## Setting the band gap of ZrHfTi2O8 (C222) by varying the biaxial strain in the (100) plane

Using VASP 6.6.1 with r2SCAN, runs at several settings were made to find the biaxial strain in the (100) plane at which the band gap of ZrHfTi2O8 (C222) is 2.586 eV, within 0.004 eV. Only the settings -2, -1, 0, +1 and +2 % were available for the runs.

Starting at 0 %, the calculation returns 2.651 eV.

As the value so far is too high and one run gives no direction, a second calculation at -2 % was carried out, with the result 2.583 eV. This meets the target of 2.586 eV within the tolerance, which brought the search to an end.